The search described below seeks the biaxial strain in the (001) plane at which GaPSe4 (I-4) has a density of 4.209 g/cm³, within 0.010 g/cm³, with every run done with PET-OMat-S in UPET. Runs are available at -3.6, -2.4, -1.2 and 0 % and at no other settings, which means the setting in question can only be one of these.

At 0 %, the first value obtained is 4.087 g/cm³.

It is known that stretching a crystal usually lowers its density. With the current value too low, this pointed the search toward -2.4 %, and the run there gave 4.185 g/cm³.

The change went the right way but fell short, and a run further along, at -3.6 %, yields 4.235 g/cm³.

Although 4.209 g/cm³ falls between the results of the adjacent settings -3.6 % and -2.4 %, neither lies within the tolerance, so the search ends without a match. The best available setting is -2.4 %, giving 4.185 g/cm³, and interpolating linearly between the two results gives about -3.0 %.